Our question concerns Ni3IrSi2Ge2 (Pm): which biaxial strain in the (100) plane yields a density of 8.710 g/cm³ within 0.020 g/cm³? We proceed by running PBEsol calculations in VASP. Since calculations could be done at 0, +1.5, +3 and +4.5 % only, the question must be answered among these values.

The search opens with a run at +1.5 %, which gives 8.870 g/cm³.

Because stretching a crystal usually lowers its density and the current value is too high, the search moves to +4.5 %. The result there is 8.591 g/cm³.

A straight line through the last two runs reaches the target at about +3.2 %. The nearest available setting is +3 %, which gives 8.724 g/cm³.

That is close enough to 8.710 g/cm³, and the search stops after three runs.

For reference, the table below gathers all the runs, in the order in which they were made.

| strain (%) | density (g/cm³) |
|---|---|
| 1.5 | 8.870 |
| 4.5 | 8.591 |
| 3 | 8.724 |